**Finding the share of Mg replaced by Zn for a target lattice parameter a in Mg2SiSnN4 (I-4)**

The task is to find the share of Mg replaced by Zn that gives Mg2SiSnN4 (I-4) a lattice parameter a of 4.6761 Å. The result may differ from the target by 0.0050 Å. Each run uses PET-MAD-S 1.6 in UPET. We can run calculations at the following settings only: 0, 25, 50, 75 and 100 %.

The search starts at 75 %. The result is 4.6220 Å.

The value so far is too low. The direction of change is not yet known. A run at 100 % is made to find it. It gives 4.5909 Å.

A linear estimate from the last two runs puts the target near 32 %. The closest setting that can be used is 25 %. The run there gives 4.6730 Å.

The result falls inside the tolerance. The search is complete.